The task is to find which of 14 crystals that contain boron has a density of 5.7 g/cm³, within 0.4 g/cm³. The density is calculated for one candidate at a time with PET-OMat-S in UPET 0.3.1.

Already known for every candidate is the mean atomic mass, listed here:

```
candidate             mean atomic mass (u)
AlB3N4 (Pm)                           14.4
NbFeB (P-62m)                         53.2
BeAlB (half-Heusler)                  15.6
Ta5NbB4 (P4/m)                       104.1
GaIn3BN5 (R3m)                        49.5
GaB2SbN2 (P3m1)                       40.2
FeCoB (Cm)                            41.9
Co2NiPtB4 (Pm)                        51.9
B3AsN4 (P-43m)                        20.4
Al5Ga3B2As10 (R3m)                    55.7
CaZrPt6B (P4mm)                      145.8
Mg3BN3 (P4/mmm)                       18.0
Al2CuB6 (C2/m)                        20.3
MnCoB (Pnma)                          41.6
```

Among crystals that contain boron, a higher mean atomic mass mostly goes with a higher density, according to earlier results. This guides the choice of candidates.

The first run, for FeCoB, yields a density of 7.9 g/cm³.

To lower the result, the search moves to a lower mean atomic mass, choosing B3AsN4 (20.4 u). Its result is 4.3 g/cm³.

With the value too low, GaB2SbN2 follows, with a higher mean atomic mass of 40.2 u. It yields 5.6 g/cm³.

This crystal is the one that was looked for, and the search ends after three runs.